Crystals that contain phosphorus screened by minimum optical phonon frequency

Among 9 crystals that contain phosphorus, one with a minimum optical phonon frequency of 138.56 cm⁻¹, within 4.00 cm⁻¹, was sought. Each candidate was calculated in turn with PBEsol in VASP 6.6.1.

The mean atomic mass was available for all candidates before the search and is shown in the following table.

```
candidate    structure  mean atomic mass (u)
Zn2PI              R3m                  72.2
In5AsP4            I-4                  77.3
GaIn3As3P          R3m                  83.7
Nb3AsP2           Fdd2                  69.3
CsZn4P3         P4/mmm                  60.9
NaIn3P2Te2       P-4m2                  85.6
Ru2AsP          Pmn2_1                  77.0
BP                R-3m                  20.9
Ga2In3As2P3       Imm2                  72.7
```

Among crystals that contain phosphorus, a higher mean atomic mass mostly went with a lower minimum optical phonon frequency in earlier results, and the search made use of this.

1. The search began with Zn2PI, whose minimum optical phonon frequency came out as 44.89 cm⁻¹.
2. This was too low, so a crystal with a lower mean atomic mass came next: CsZn4P3, with a mean atomic mass of 60.9 u. It gave 49.35 cm⁻¹.
3. Being too low, this pointed to a crystal with a lower mean atomic mass. The choice was BP, with 20.9 u, and it gave 196.08 cm⁻¹.

No crystal was found. Over three runs, the computed values, together with the search rule, narrowed the expected mean atomic mass to the range from 20.9 u to 60.9 u. No untried candidate lay in this range. The closest computed value was 196.08 cm⁻¹, for BP.